### Which of the crystals that contain potassium has the minimum direct gap we want?

The question is which of 10 crystals that contain potassium has a minimum direct gap of 0.93 eV, to within 0.08 eV. To answer it, we calculate the minimum direct gap candidate by candidate, using r2SCAN+D3(BJ) in VASP. A different method, PBE, was used earlier to relax the crystal structures.

Here is the mean atomic mass of each candidate, which is already known:

```
candidate,structure,mean atomic mass (u)
CsKTeCl6,F-43m,57
K2CuBiBr6,Fm-3m,83
K2Hg3Ge2Te8,C2,123
K2CO3,C2/c,23
K2Hg3Ge2S8,C2,72
K2CuBiI6,Fm-3m,111
KNaGeAs2,Ima2,57
KLaSn2O6,P4/mmm,51
K2CuBiCl6,Fm-3m,56
K2Hg3Ge2Se8,C2,97
```

Earlier results tell us something useful about crystals that contain potassium: when the mean atomic mass is higher, the minimum direct gap is mostly smaller. This guides which candidate we pick. For K2CuBiBr6, the first one we try, the minimum direct gap is 1.71 eV. That is too high, so next we try a crystal with a higher mean atomic mass: K2Hg3Ge2Se8, whose mean atomic mass is 97 u. It gives 1.69 eV. To bring the value down, we go to a crystal with a higher mean atomic mass: K2Hg3Ge2Te8, at 123 u. This gives 0.89 eV. This crystal meets the target of 0.93 eV, so no more candidates need to be checked. In total the search took three runs.